This page records a search among 11 crystals that contain titanium for a mean nearest-neighbour distance of 2.74 Å (tolerance 0.03 Å). Calculations were done one by one with PBE in VASP 6.6.1.

This table gives the mean atomic mass of each candidate, known before the search.

```
candidate  structure  mean atomic mass (u)
Ti3VCN          Imm2                 36.76
LiTiC2O6         R32                 17.48
TiV4Si3       I4/mcm                 41.99
Ti3Al8          C2/m                 32.68
Ti2NbPt      Heusler                 95.93
CsTiBr3     P6_3/mmc                 84.10
Rb2TiF6        P-3m1                 36.98
TiAl2PbO6     P4/mmm                 40.50
TiNb4C2N3      P-6m2                 48.55
Ti2N          rutile                 36.58
TiNbW2C4        Pmm2                 69.56
```

Earlier results for crystals that contain titanium show that those with a higher mean atomic mass mostly have a larger mean nearest-neighbour distance. I used this to guide the choice.

The search starts at TiNbW2C4, whose mean nearest-neighbour distance is 2.19 Å.

Since the result is below the target, I picked Ti2NbPt, with a higher mean atomic mass of 95.93 u. Its result is 2.75 Å.

This crystal fits the target within the tolerance, and I stopped the search after two runs.